**On the pressure required for a given Poisson's ratio in Ti3Al (P6_3/mmc)**

This page records a search for the pressure that brings the Poisson's ratio of Ti3Al (P6_3/mmc) to 0.2903 (tolerance 0.0005), using PBEsol as implemented in VASP. Only the following settings can be computed: 0, 1.5, 3 and 4.5 GPa.

A first calculation at 0 GPa gives a value of 0.2870.
The value from the first run, taken at an end of the range, was too low. Since the search cannot go further in that direction, it proceeds to 3 GPa, where the value is 0.2937.
According to a straight line through the last two values, the target should be met at roughly 1.5 GPa. The run at 1.5 GPa, the nearest setting available, gives 0.2905.
This result is close enough to the target, within the stated tolerance, and the search ends at this point.